Problem: at which pressure does the lattice parameter c of LiInCuS3 (Imm2) reach 13.8456 Å, within 0.0100 Å? I answer this with PET-OMAD-S calculations in UPET 0.3.1. Only the following settings can be computed: 0, 1.5, 3, 4.5 and 6 GPa.

A first run at 1.5 GPa yields 13.9173 Å. The result is too high. I know that pressure usually shortens the lattice parameters, so the next setting is 3 GPa. It gives 13.8430 Å. That is close enough to the target of 13.8456 Å, and I stop.